The aim is to find, among 14 crystals that contain tin, one with a minimum direct gap of 3.3 eV to within 0.1 eV. Each candidate was calculated in turn with r2SCAN in VASP 6.6.1. The geometries used here come from an earlier relaxation with PBE.

The table lists the known mean atomic mass of every candidate.

| candidate | mean atomic mass (u) |
|---|---|
| GeSn3O8 (R-3) | 46.4 |
| SnPbSeS (R3m) | 109.2 |
| Na2SnI3Br3 (Fmm2) | 87.2 |
| Ge3Sn3N8 (Pm) | 49.0 |
| Ge2SnSe3 (Cm) | 83.5 |
| Si5GeSn2 (Pm) | 56.3 |
| Zr2SiSnO8 (I-4m2) | 38.1 |
| Hf2SiSnO8 (Cmm2) | 52.6 |
| SnPb2S3 (I4/mmm) | 104.9 |
| Sn2TeS (Pm) | 99.3 |
| BaZr2SnO6 (Pmm2) | 53.4 |
| HfSi4Ge6Sn (C222) | 70.4 |
| Sr2TiSnO6 (I4/m) | 43.8 |
| Ba2Sn3PbO9 (P4/mmm) | 65.5 |

The choice is guided by earlier results for crystals that contain tin: in these, a higher mean atomic mass usually comes with a smaller minimum direct gap.

First up is Na2SnI3Br3: its minimum direct gap comes out at 0.8 eV. The result is below the target, so we moved to GeSn3O8, whose mean atomic mass is lower at 46.4 u. It gives 1.2 eV. Too low. A lower mean atomic mass should help, so Zr2SiSnO8 (38.1 u) comes next, giving 4.0 eV. A straight line through the last two results puts the target at a mean atomic mass of about 40.2 u. Of those left, Sr2TiSnO6 comes nearest (43.8 u), and it gives 3.3 eV. So this is the one, and the search is complete after four runs.